### Screening crystals that contain chlorine for a target minimum direct gap

Out of 14 crystals that contain chlorine, I want one whose minimum direct gap comes to 3.628 eV within 0.100 eV. The calculations use LDA in GPAW, and I do them for one candidate at a time. I collected the formation energy of the candidates from earlier calculations in the following table.

| candidate | structure | formation energy (eV/atom) |
|---|---|---|
| CsPbBr2Cl | P4/mmm | -1.5588 |
| Li6MgCl8 | Fm-3m | -2.0443 |
| KAuCl4 | I4/mcm | -1.0593 |
| Li6ZnCl8 | Fm-3m | -1.8840 |
| BiTeCl | P6_3mc | -0.6500 |
| Li5AuCl6 | C2/m | -1.6639 |
| Rb2SnCl6 | Fm-3m | -1.7136 |
| InCdS2Cl | P2/m | -0.6633 |
| K2SnCl6 | Fm-3m | -1.6725 |
| Ca2AsCl | R-3m | -1.7860 |
| AlCdS2Cl | P2/m | -0.8713 |
| Li2LuCl5 | I4/m | -2.1509 |
| Li2BiCl5 | I4/m | -1.5266 |
| K2ICl | R-3m | -1.9422 |

Earlier results for crystals that contain chlorine show that those with a higher formation energy mostly have a smaller minimum direct gap. This relation guides the choice among the candidates. For CsPbBr2Cl, the first candidate, I get 1.141 eV. Since the result is below the target, I picked a crystal with a lower formation energy: Li2LuCl5, at -2.1509 eV/atom. It gives 4.647 eV. A straight line through the last two results puts the target at a formation energy of about -1.9788 eV/atom. Of the remaining candidates, K2ICl comes nearest (-1.9422 eV/atom), and it gives 3.692 eV. The result meets the target value 3.628 eV, so this is the crystal I was looking for.